This search looks for the biaxial strain in the plane normal to [001] at which CuPt (R-3m) reaches a volume per atom of 13.87 Å³, within 0.02 Å³. I ran the calculations with PBEsol in the unnamed code. My runs are restricted to a fixed set of settings, namely -4.09, 0, +3.13 and +3.59 %.

I began with a run at 0 %, which gave 13.40 Å³. The value so far is too low. Since stretching a crystal usually gives it more volume, I moved to +3.13 %, which gave 13.88 Å³. The result lies within the tolerance of the target, so no further runs are needed.